For Ba2CaMoO6 (Fm-3m), find the biaxial strain in the (001) plane at which the birefringence comes to 0.0002 within 0.0008. Each run is a calculation with PBE in VASP 6.6.1. Runs can be done only at -3, -1.5, 0, +1.5 and +3 %.

To begin, +3 % is tried, giving 0.0039. At the outermost setting the value was already too high. The remaining settings therefore all lie on one side, and 0 % comes next, giving 0.0000. The search therefore ends here, after two runs, with a result close enough to 0.0002.